There are 15 crystals of space group P4/mmm that contain carbon to choose from. We want one whose Young's modulus is 274 GPa, within 10 GPa, and we calculate one candidate at a time with PET-OMat-S in UPET 0.3.1. Earlier calculations give the formation energy of each candidate. The table below lists these values.

| candidate | formation energy (eV/atom) |
|---|---|
| Ti4CN3 | −1.58 |
| ZrHfCN | −1.43 |
| Mn6Ga2CN | −0.26 |
| Ta2Nb2CN3 | −0.84 |
| Ti6AlGaC2 | −0.64 |
| HfCrC2 | −0.21 |
| Mg2Mn6CN | −0.13 |
| Co2Ir2C | 0.38 |
| Mn6ZnGeC2 | −0.13 |
| TiVC2 | −0.68 |
| TaRuC2 | 0.15 |
| TiTaC2 | −0.82 |
| TiNbC2 | −0.73 |
| TiCrC2 | −0.33 |
| Mn2Cr2C | 0.06 |

We can make use of earlier results for crystals of space group P4/mmm that contain carbon. In those, the formation energy and the Young's modulus mostly move in opposite directions, so a higher formation energy points to a lower Young's modulus.

The first candidate is Ti6AlGaC2, which gives 229 GPa. The value is below the target. We therefore choose Ta2Nb2CN3, which has a lower formation energy of −0.84 eV/atom, and obtain 265 GPa. This is within the tolerance of the target, so this crystal is the one we were looking for.